To find a crystal among 12 crystals that contain silicon with a band gap of 1.7 eV (within 0.2 eV), I calculated candidates one at a time using PBE0@PBE in GPAW. Structures came from an earlier relaxation with PBE. Each candidate's mean atomic mass is already available and listed here.

```
candidate     structure  mean atomic mass (u)
HfSiSnO6             P2                 46.81
Na2Si2O5         P4/mmm                 20.24
Si7SnC8              Cm                 25.71
SiCO4            C222_1                 17.35
OsSi              P2_13                109.16
HfSi2N4              Cc                 41.53
MgSiN2            I-42d                 20.10
HfPtSi     half-Heusler                133.89
Hf5SiN8             I-4                 73.76
Si5Ge              C2/m                 35.51
SiC7               Amm2                 14.02
CaMgSi2O6          C2/c                 21.65
```

Earlier results for crystals that contain silicon show that those with a higher mean atomic mass mostly have a smaller band gap, which helps guide the choice.

1. A first run on MgSiN2 yields 5.4 eV.
2. To bring the value down, Hf5SiN8 is next, as its mean atomic mass is higher (73.76 u). The result is 3.4 eV.
3. Drawing a straight line through the last two points, the target sits near a mean atomic mass of 119.37 u. The closest remaining candidate is OsSi at 109.16 u, which gives 1.6 eV.

Close enough: this is the crystal that was wanted.